Among 14 crystals that contain aluminium, we look for one with a shear modulus of 35 GPa within 4 GPa. r2SCAN+D3(BJ)-ATM calculations in the unnamed code handle one candidate after the other.

The following table lists the volume per atom for each candidate, taken from earlier calculations.

| candidate | structure | volume per atom (Å³) |
|---|---|---|
| AlGaIn4N6 | Cm | 13.77 |
| Al3Sb2As | P3m1 | 26.89 |
| Al3AsP2 | Cmc2_1 | 21.08 |
| Al2PN | R3m | 14.88 |
| La2YAl3O9 | P-3m1 | 10.51 |
| Al3As2P | Cmc2_1 | 21.84 |
| Ba2TaAlO6 | P4/mmm | 12.78 |
| AlP | wurtzite | 20.36 |
| Al2InSbP2 | P3m1 | 24.74 |
| AlAs | wurtzite | 22.64 |
| Al2O3 | R-3c | 8.45 |
| Ba2AlSbO6 | P4/mmm | 12.75 |
| TiAl2Ag | P4/mmm | 15.91 |
| Al3AsP2 | Imm2 | 21.08 |

This trend holds for crystals that contain aluminium in earlier results: as the volume per atom gets larger, the shear modulus mostly gets lower. It guides which candidate comes next.

For Ba2AlSbO6, the first candidate, the calculation yields 113 GPa.

Too high, so we choose AlAs, whose volume per atom is larger at 22.64 Å³. Its result is 44 GPa.

A linear estimate from the last two results places the target near a volume per atom of 23.93 Å³. The closest remaining candidate is Al2InSbP2, at 24.74 Å³, which yields 37 GPa.

That matches the target of 35 GPa within the tolerance, and the search ends after three runs.